# Determination of the biaxial strain in the (100) plane that yields a target density in VTeO4 (P2_1/c)

The question addressed here is at which biaxial strain in the (100) plane the density of VTeO4 (P2_1/c) reaches 5.210 g/cm³, within 0.005 g/cm³. It is answered by r2SCAN calculations in VASP. The set of settings at which runs are possible is limited to 0, +0.5, +1 and +1.5 %.

The initial run is made at 0 % and yields 5.275 g/cm³.

The current value is too high. It is known that stretching a crystal usually lowers its density. The search therefore moves to +1 %, which yields 5.209 g/cm³. Since this is within the tolerance, the search terminates here, having required two runs.